## Choosing the share of B replaced by C that gives AgB (P6_3/mmc) a target lattice parameter a

Problem: at which share of B replaced by C does the lattice parameter a of AgB (P6_3/mmc) reach 4.838 Å, within 0.020 Å? We answer this with r2SCAN calculations in VASP 6.6.1. Calculations are available only at the following settings: 0, 25, 50 and 75 %.

To start, we try 25 %, which gives 4.490 Å.

One run cannot show whether to increase or decrease the setting, and the value is too low. At 75 % we obtain 4.828 Å.

This is within the tolerance, so the search ends.